The task is to determine the pressure at which the maximum atomic spin moment of ZrHf2Cr3N6 (Amm2) reaches 2.84 μB, within 0.01 μB. This is addressed by calculations with rSCAN in VASP. Prior to these calculations, all structures were relaxed with PBEsol. Only the following settings can be evaluated: 0, 4, 8 and 12 GPa.

The starting point is 0 GPa. The result there is 2.87 μB. The opening run was placed at the end of the range and returned a value above the target. This leaves candidate settings on one side only. The run at 8 GPa follows and yields 2.79 μB. The linear estimate based on the last two runs is approximately 3.0 GPa. The closest setting that can be used is 4 GPa, and it yields 2.82 μB. The search ends without a setting that satisfies the tolerance. Between the adjacent settings 0 GPa and 4 GPa the result crosses 2.84 μB, but neither value is close enough. Of the two, 4 GPa comes closest with 2.82 μB. Interpolating linearly, the target would be reached at about 2.4 GPa.

The runs described above are listed below in the order in which they were made.

\begin{tabular}{lr}
\hline
pressure (GPa) & max. spin moment of an atom (μB) \\
\hline
0 & 2.87 \\
8 & 2.79 \\
4 & 2.82 \\
\hline
\end{tabular}